## Minimum direct gap of NaI (rock salt) as a function of pressure

The aim here is to find the pressure at which NaI (rock salt) has a minimum direct gap of 4.59 eV, give or take 0.02 eV. Each run uses r2SCAN in VASP. Runs can be done only at 0, 0.5, 1 and 1.5 GPa, and at no other settings.

First up is 0 GPa, giving 4.48 eV. Run one used an extreme setting, and its value was too low. That leaves settings on one side only, and 0.5 GPa comes next, giving 4.56 eV. The result moved toward the target without reaching it, so 1 GPa comes next. It gives 4.64 eV. This one has no exact answer. 0.5 GPa and 1 GPa sit next to each other and their results enclose 4.59 eV, but both are outside the tolerance. 0.5 GPa gives the closest value, 4.56 eV. Drawing a straight line between the two results, the target would be reached at around 0.69 GPa.